Adjusting pressure to reach a set mean nearest-neighbour distance for PbBiSbTe4 (I-4m2)

Calculations with PBEsol in GPAW 26.7.0 serve to determine the pressure at which PbBiSbTe4 (I-4m2) reaches a mean nearest-neighbour distance of 3.049 Å, within 0.003 Å. Calculations can be carried out only at the following settings: 0, 1, 2, 3 and 4 GPa.

The first run, at 0 GPa, gives 3.076 Å. It is known that pressure usually brings the atoms closer together. With the current value too high, the search moves to 1 GPa, and the run returns 3.065 Å. Next, a linear estimate through the last two runs gives about 2.5 GPa, so the run is made at 2 GPa, the nearest available. It gives 3.051 Å. Here the result falls within the tolerance, which concludes the search.

Below, each run described above appears in the sequence in which it was performed.

```
pressure (GPa),mean nearest-neighbour distance (Å)
0,3.076
1,3.065
2,3.051
```